Task: pick out, from 14 crystals of three elements, one with a heat capacity at 300 K of 25.4 J/(K·mol of atoms) (within 0.3 J/(K·mol of atoms)). The heat capacity at 300 K comes from PET-OMAD-S runs in UPET, one crystal per run.

The mean atomic mass of each candidate is known in advance. Here it is.

| candidate | structure | mean atomic mass (u) |
|---|---|---|
| Al4AsP3 | R3m | 34.5 |
| TaSiC2 | P3m1 | 58.3 |
| Ru4Si3Ge | R3 | 70.1 |
| GaAlP2 | R3m | 39.7 |
| Al2SbP | P-4m2 | 51.7 |
| ScGaN2 | Cm | 35.7 |
| SrCa3S4 | Pm-3m | 42.0 |
| LaYSn6 | Fm-3m | 117.5 |
| Ga3Sb2As | I-4m2 | 87.9 |
| Zn4Te3S | P-43m | 84.5 |
| Sc2SbP | P4/mmm | 60.7 |
| ZrSiO4 | I4_1/a | 30.6 |
| InBP2 | P3m1 | 46.9 |
| Mg6BiSb3 | Cm | 72.0 |

In crystals of three elements, mean atomic mass and heat capacity at 300 K mostly move together. Those with a higher mean atomic mass tend to have a higher heat capacity at 300 K. We choose with this in mind.

First up is Ga3Sb2As, with a result of 23.8 J/(K·mol of atoms). This is below the target. Next comes LaYSn6, whose mean atomic mass is higher: 117.5 u. It gives 25.3 J/(K·mol of atoms). So this crystal is the one sought. We stop here.